The task is to find the biaxial strain in the (110) plane at which the strain normal to the plane of AlAs (zinc blende) reaches 1.512 %, within 0.100 %. This is determined by calculations with GFN1-xTB in tblite. Permitted settings for the runs: -1.6, -0.8, +0.8 and +1.6 %.

The search starts at +0.8 %, with a result of -0.606 %. So far the value is too low. It is known that a crystal that is stretched in a plane usually gets thinner across it. The next setting is therefore -0.8 %, which gives 0.695 %. The linear estimate is -1.80 %. The next run is therefore at -1.6 %, and it gives 1.452 %. This is within the tolerance, and the search ends.